## Finding the right share of F replaced by H for a chosen Young's modulus in NaF (rock salt)

We want the share of F replaced by H at which NaF (rock salt) has a Young's modulus of 89.68 GPa, to within 2.00 GPa, and we find it with r2SCAN+D3(BJ) calculations in GPAW 26.7.0. Results can be obtained for 0, 25, 50, 75 and 100 % and nothing in between.

The first run, at 100 %, gives 54.37 GPa.

The opening run sat at one end of the range of settings, and its value was too low. With only one direction left to explore, we move to 75 %, which produces 61.60 GPa.

That was a step the right way, but not a big enough one. At 50 %, further along, the result is 71.25 GPa.

Drawing a straight line through the last two results puts the target near 2 %. We take 0 %, the closest setting on offer, and get 90.65 GPa.

That is within the tolerance, so the search ends here after four runs.